The aim is to find the strain along [001] under uniaxial stress at which the transverse strain of LiF (rock salt) reaches -0.10 %, within 0.02 %. Calculations with r2SCAN in GPAW answer this. The set of possible settings was limited to -1, -0.5, +0.5 and +1 %.

Run one is at -1 %, with a result of 0.25 %. The result so far is too high. It is known that a crystal that is stretched in one direction usually shrinks across it. The next run therefore uses -0.5 %. It gives 0.12 %. A linear estimate from the last two points puts the target near +0.35 %. We run at +0.5 %, the closest setting available. The result is -0.11 %. The result falls within the tolerance. In total, the search took three runs.

The runs described above are summarised here in the order in which they were performed.

```json
[
  {"strain (%)": -1, "transverse strain (%)": 0.25},
  {"strain (%)": -0.5, "transverse strain (%)": 0.12},
  {"strain (%)": 0.5, "transverse strain (%)": -0.11}
]
```